**Selection of crystals of two elements by density**

The question was which of 8 crystals of two elements had a density of 3.751 g/cm³, within 0.200 g/cm³. It was answered by SevenNet-l3i5 calculations in SevenNet, one candidate after another.

The mean atomic mass was available for all candidates before the search and is shown in the following table.

```
candidate  structure  mean atomic mass (u)
NbV3          P4/mmm                  61.4
AlB2          P6/mmm                  16.2
SnO2          P6_222                  50.2
PdSe2           Pa-3                  88.1
TiS          WC type                  40.0
ReW3           Pm-3n                 184.4
MoAs       NiAs type                  85.4
KI         CsCl type                  83.0
```

Candidates were chosen using a trend seen in earlier results for crystals of two elements, where a higher mean atomic mass mostly came with a higher density. MoAs was taken as the first candidate. Its density was 8.678 g/cm³. The result was above the target, and the next candidate was chosen with a lower mean atomic mass. This was TiS (40.0 u), which gave 4.453 g/cm³. A straight line through the last two results put the target at a mean atomic mass of about 32.5 u. Of the crystals left, AlB2 came nearest (16.2 u), and it gave 3.143 g/cm³. No crystal was found. Over three runs, the computed values, together with the search rule, narrowed the expected mean atomic mass to the range from 16.2 u to 40.0 u. No untried candidate lay in this range. The closest computed value was 3.143 g/cm³, for AlB2.